For CuScO2 (R-3m), the aim is a band gap of 2.599 eV within 0.020 eV, reached by varying the share of Sc replaced by Y. The runs use PBEsol in VASP 6.6.1. Runs can be carried out at 0, 33.3, 66.7 and 100 %, and at no other setting.

The search begins at 33.3 %, where the result is 2.343 eV. This value is too low, and a single run does not show which direction to take, so a second run is made at 0 %. It gives 2.208 eV.

The last two runs, joined by a straight line, point to roughly 96 %. At 100 %, the closest setting that can be used, the result is 2.607 eV. With 2.607 eV at 100 %, the target of 2.599 eV is reached after three runs.